We seek a crystal among 9 crystals that contain bismuth with a maximum zone-centre phonon frequency without LO shift of 907 cm⁻¹, within 20 cm⁻¹. The maximum zone-centre phonon frequency without LO shift is computed for one candidate at a time. The calculations use MACE-MPA-0 in MACE 0.3.16. The table gives the bulk modulus for each candidate. These values come from earlier calculations.

```
candidate,structure,bulk modulus (GPa)
CaBi2O6,P4_2/mnm,95.28
TiBiO3,cubic perovskite,182.11
Zr2AlBiTe2,P-4m2,79.31
Mg2In2HgBi,Pm,34.42
Na2NbBiO6,R3,66.95
Mg4PbBi2P2,P4/mmm,41.67
Na2SnBiAsS6,P3,26.70
Y2NbBiO7,Imma,149.11
GaBiSbAs,R3m,39.07
```

Earlier results for crystals that contain bismuth show a pattern. Those with a higher bulk modulus mostly have a higher maximum zone-centre phonon frequency without LO shift. This guides the choice. We start with Na2NbBiO6. The result is 668 cm⁻¹. Too low. The next candidate needs a higher bulk modulus. We take CaBi2O6, at 95.28 GPa. The result is 612 cm⁻¹. The value for CaBi2O6 moved further from the target. The tendency with bulk modulus does not hold here. The search proceeds. As the result was below the target, the next candidate needed a higher bulk modulus. Y2NbBiO7, with 149.11 GPa, gave 911 cm⁻¹. This crystal meets the target of 907 cm⁻¹. The search stops here.